Using revPBE+D3(BJ) in CP2K, we look for the share of In replaced by Ga that brings the lattice parameter a of InAs (zinc blende) to 5.8816 Å, within 0.0200 Å. The set of allowed settings is limited to 0, 25, 50, 75 and 100 %.

We start at 25 %. This gives 5.9838 Å. The result lies too high. One point alone does not show the trend, so we add a run at 50 %, which yields 5.8761 Å. That is close enough to 5.8816 Å, and no further runs are needed. Between the runs, an interpolation gives about 48.7 % as the point where the value equals 5.8816 Å exactly.